Among 12 crystals that contain sulfur we look for a crystal whose minimum direct gap is 1.908 eV to within 0.040 eV. Each candidate is calculated separately with PBE0, using PySCF 2.15.1. The crystal structures were relaxed beforehand with rev-vdW-DF2. The following table gives the known mean atomic mass of every candidate.

```
candidate	structure	mean atomic mass (u)
WMoS4	P-6m2	68.01
GePbSeS	Pm	97.72
ZnGeSeS	P-6m2	62.26
ZnSnSeS	P-6m2	73.78
ZnPbSeS	P-6m2	95.90
Sn4Se3S	Pm	92.98
ZnCdSeS	P-6m2	72.21
Ge4Se3S	Pm	69.94
GeS	wurtzite	52.34
Mo2Te3S	P3m1	101.13
GeS	Pnma	52.34
W2Te3S	P3m1	130.42
```

For crystals that contain sulfur, earlier results suggest that a higher mean atomic mass usually comes with a smaller minimum direct gap, so the choice follows that trend.

The search begins with GeS (Pnma), and the result is 2.538 eV. This is too high, so a crystal with a higher mean atomic mass is taken next: Sn4Se3S, with 92.98 u. It gives 1.903 eV. The search ends here after two runs: this crystal meets the target.